An ionisation energy of 7.5 eV, within 0.1 eV, is sought among 13 films that contain cadmium. Candidates are calculated one after another with PBEsol in VASP. Earlier calculations give the band gap of each candidate. The table below lists them.

```json
[
  {"candidate": "CdO(100)", "crystal structure": "P4_2/mnm", "film": "9.2 Å", "band gap (eV)": 0.350},
  {"candidate": "ZnCd2SeS2(100)", "crystal structure": "Imm2", "film": "4.1 Å", "band gap (eV)": 2.188},
  {"candidate": "CdHgS2(11-20)", "crystal structure": "–", "film": "8 Å, S at the surface", "band gap (eV)": 1.360},
  {"candidate": "ZnBe3Cd2Te3Se3(10-10)", "crystal structure": "P31m", "film": "12.2 Å", "band gap (eV)": 1.698},
  {"candidate": "V2CdO6(010)", "crystal structure": "C2/m", "film": "7.2 Å", "band gap (eV)": 2.773},
  {"candidate": "SrCaCd4Sb4(010)", "crystal structure": "C2/m", "film": "7.0 Å", "band gap (eV)": 0.374},
  {"candidate": "Na2CdCl4(010)", "crystal structure": "Pbam", "film": "5.9 Å", "band gap (eV)": 3.983},
  {"candidate": "ZnCd4Te4Se(11-20)", "crystal structure": "R3m", "film": "8.9 Å", "band gap (eV)": 1.400},
  {"candidate": "MgCd2O3(11-20)", "crystal structure": "P3m1", "film": "6.9 Å", "band gap (eV)": 1.101},
  {"candidate": "CdPbTeS(11-20)", "crystal structure": "R3m", "film": "8.4 Å", "band gap (eV)": 1.116},
  {"candidate": "Cd4HgSe4S(11-20)", "crystal structure": "R3m", "film": "4.3 Å", "band gap (eV)": 1.732},
  {"candidate": "BeCd4Te3Se2(010)", "crystal structure": "Cm", "film": "6.5 Å", "band gap (eV)": 1.648},
  {"candidate": "ZnCdO2(11-20)", "crystal structure": "R3m", "film": "8.4 Å", "band gap (eV)": 0.763}
]
```

For films that contain cadmium, earlier results link a larger band gap with a higher ionisation energy in most cases. The choice of the next candidate followed this rule.

The search begins with CdO(100), which gives 5.6 eV.

The result is too low. The next crystal, V2CdO6(010), has a larger band gap of 2.773 eV. It yields 7.5 eV.

The crystal meets the condition. The search took two runs.